# Crystals with the antifluorite structure: search for a given bulk modulus

Goal: find among 10 crystals with the antifluorite structure a crystal whose bulk modulus is 101.88 GPa, within 6.00 GPa. Each candidate was calculated separately with SevenNet-l3i5 in SevenNet. The table below lists the mean nearest-neighbour distance of each candidate, taken from earlier calculations.

```
candidate  mean nearest-neighbour distance (Å)
Pt2Si                                     2.49
Ni2Si                                     2.30
Al2Au                                     2.63
Ga2Au                                     2.69
Cu2S                                      2.40
Sr2Si                                     3.33
Ba2Si                                     3.50
Co2Si                                     2.27
Mg2Si                                     2.75
Ca2Si                                     3.11
```

Earlier results had shown that, for crystals with the antifluorite structure, the mean nearest-neighbour distance and bulk modulus mostly move in opposite directions, a larger mean nearest-neighbour distance going with a lower bulk modulus. This informed the choice.

First calculated was Ni2Si, with a bulk modulus of 151.00 GPa. This was too high, so a crystal with a larger mean nearest-neighbour distance came next: Al2Au, whose mean nearest-neighbour distance is 2.63 Å. It gave 102.70 GPa. This crystal met 101.88 GPa, which ended the search after two runs.